## Searching over the biaxial strain in the (0001) plane to reach a target mean nearest-neighbour distance for SiSn (P3m1)

For SiSn (P3m1), we looked for the biaxial strain in the (0001) plane at which the mean nearest-neighbour distance was 2.5641 Å, give or take 0.0009 Å. We ran SevenNet-l3i5 in SevenNet at one setting after another. We could only run calculations at -1.5, -1, -0.5 and 0 %, so we limited the search to these settings.

We started at -1.5 % and got 2.5521 Å.

We were too low at this stage. Since stretching a crystal usually moves its atoms apart, we moved to -0.5 %, on the side that should correct this. That run gave 2.5644 Å.

This was within the tolerance, so the search stopped here.

For reference, interpolation between the runs suggested that exactly 2.5641 Å lay at about -0.524 %.